# Screening films that contain nitrogen for a target ionisation energy

We look among 13 films that contain nitrogen for one with an ionisation energy of 5.88 eV, within 0.10 eV. The candidates are calculated one after the other with r2SCAN, using VASP. The crystal structures had been relaxed beforehand with another method, PBE. Previous calculations provide the band gap of each candidate, and the table below gathers them together.

| candidate | crystal structure | film | band gap (eV) |
|---|---|---|---|
| Al2PN(11-20) | R3m | 8.7 Å | 1.1 |
| Al5Ga3B2N10(11-20) | – | 8 Å, B at the surface | 2.5 |
| YScN2(110) | P4/mmm | 14.2 Å | 0.4 |
| ScAlGaN3(010) | Imm2 | 8.8 Å | 2.4 |
| AlGa2In3N6(10-10) | P31m | 15.2 Å | 1.0 |
| Al2GaB3P3N3(10-10) | P31m | 14.3 Å | 1.6 |
| MgTiN2(001) | Pnma | 3.6 Å | 2.2 |
| GaN(10-10) | wurtzite | 11.2 Å | 1.8 |
| Sc2AlN3(001) | I4/mmm | 19.6 Å | 0.5 |
| Ge3N4(0001) | – | 8 Å, N at the surface | 1.0 |
| AlN(10-10) | wurtzite | 16.3 Å | 3.2 |
| ScN(001) | rock salt | 9.0 Å | 0.5 |
| Sc2Al3GaN6(100) | C2/m | 13.6 Å | 1.1 |

For films that contain nitrogen, previous results indicate that the ionisation energy is mostly higher where the band gap is larger. The search makes use of this when choosing the next crystal. Starting with Al2PN(11-20), we obtain an ionisation energy of 5.22 eV. As the result lies below the target, the next choice is Al2GaB3P3N3(10-10), with a larger band gap of 1.6 eV. It gives 5.02 eV. Here the rule of thumb fails, as Al2GaB3P3N3(10-10) is further from the target. Since band gap is not all that counts, we proceed with the search. Since the value falls short of the target, the next candidate should have a larger band gap. This is ScAlGaN3(010), at 2.4 eV, which yields 4.65 eV. This goes against the rule of thumb: ScAlGaN3(010) lies further from the target than before. Band gap is therefore not all that matters, and we carry on. Since the value falls short of the target, the next candidate should have a larger band gap. This is AlN(10-10), at 3.2 eV, which yields 5.84 eV. This crystal meets the requirement, and the search is complete.